From 8 crystals of space group Cccm, a crystal with a Young's modulus of 27.2 GPa, within 2.0 GPa, was sought. Each candidate was calculated individually with PET-OMat-S in UPET.

Previously calculated values of the mean nearest-neighbour distance for the candidates are summarised below.

```
candidate	mean nearest-neighbour distance (Å)
Al4AuPt	2.648
Hf4CN2	2.238
Al4NiAu	2.559
Al4AgAu	2.683
Sc2GeTe4	2.919
CaGa2Te4	2.767
Al4AuPd	2.658
BaGa2Te4	2.803
```

Earlier results for crystals of space group Cccm had shown a tendency for those with a larger mean nearest-neighbour distance to have a lower Young's modulus, and the search made use of this.

The search began with Al4AgAu, which gave 56.6 GPa. The value was above the target. A crystal with a larger mean nearest-neighbour distance, CaGa2Te4 at 2.767 Å, was calculated next and yielded 32.6 GPa. A linear estimate from the two most recent results put the target near a mean nearest-neighbour distance of 2.786 Å. The closest remaining candidate was BaGa2Te4, with 2.803 Å, which yielded 27.4 GPa. With this result, the crystal that was looked for had been found.